Search among 11 crystals of space group Fmmm for a density of 11.7 g/cm³, tolerance 0.4 g/cm³. Method: r2SCAN in the unnamed code, one candidate per run.

The search starts from the known mean atomic mass of each crystal, listed here.

```
candidate  mean atomic mass (u)
Bi                          209
Zn                           65
V                            51
Re                          186
Mg                           24
Sr                           88
Sb                          122
Te                          128
Y                            89
Nb                           93
Cr                           52
```

Earlier results for crystals of space group Fmmm show that a higher mean atomic mass mostly goes with a higher density. This guides the choice. We start with Mg. Result: 1.7 g/cm³. The result is below target. We move to a higher mean atomic mass and pick Te (128 u). Result: 6.3 g/cm³. Too low. Next is a crystal with a higher mean atomic mass: Re, at 186 u. It gives 19.6 g/cm³. Search closed. Based on the results so far and the search rule, the target crystal should have a mean atomic mass between 128 u and 186 u. No untried candidate falls in that range. The closest result was that of Te, at 6.3 g/cm³.